# The biaxial strain in the (010) plane that gives CoNi3Si4 (Pm) a chosen volume per atom

For CoNi3Si4 (Pm), the volume per atom depends on biaxial strain in the (010) plane. The aim is a value of 11.771 Å³, within 0.010 Å³. The calculations are done with PBEsol in VASP. The settings at which a calculation may be performed are restricted to -1.5, 0, +1.5 and +3 %.

Start at 0 %. The result is 11.714 Å³. So far the result was too low. It is known that stretching a crystal usually gives it more volume. That pointed to +1.5 % as the next setting. The run gave 11.749 Å³. Draw a straight line through the last two results. It meets the target near +2.4 %. The closest setting is +3 %, which gives 11.809 Å³. The search ends without a match. +1.5 % and +3 % are neighbouring settings. Their results bracket 11.771 Å³. Both miss the tolerance. +1.5 % comes closest, with 11.749 Å³. Linear interpolation puts the target at about +2.1 %.